Using UPET with PET-MAD-S 1.6+D3(BJ), we search for the pressure that brings the volume per atom of CaZn2P2 (P-3m1) to 17.097 Å³ within 0.200 Å³. Only the settings 0, 5, 10 and 20 GPa are admissible for the calculations.

A first calculation at 0 GPa returns 18.625 Å³. 5 GPa is chosen next because the value is too high and pressure lowers the volume per atom. This run gives 17.514 Å³.

The step was too small, though correctly directed. The next run, at 20 GPa, gives 15.458 Å³. From a straight line through the last two runs, the target lies near 8.0 GPa. Running at the nearest setting, 10 GPa, yields 16.675 Å³. Neither 5 GPa nor 10 GPa, which are neighbours in the set of available settings, reaches the target of 17.097 Å³ within the tolerance, although their results lie on opposite sides of it. 5 GPa gives the closest value, 17.514 Å³. A linear estimate places the target at roughly 7.5 GPa.